### The strain normal to the plane of YFe3 (R-3m) as a function of biaxial strain in the (0001) plane

At which biaxial strain in the (0001) plane does the strain normal to the plane of YFe3 (R-3m) reach -1.32 %, within 0.10 %? This is answered here by calculations with PBEsol in the unnamed plane-wave code. For reference, the available settings are -2, -1, +1 and +2 %, and no others.

At -1 %, the first calculation yields 0.72 %. So far the result is too high, and a crystal that is stretched in a plane usually gets thinner across it. The search therefore continues with +2 %, and the value becomes -1.36 %. The value is now close enough to -1.32 %, and the search ends after two runs. An interpolation between the runs places an exact value of -1.32 % at roughly +1.94 %.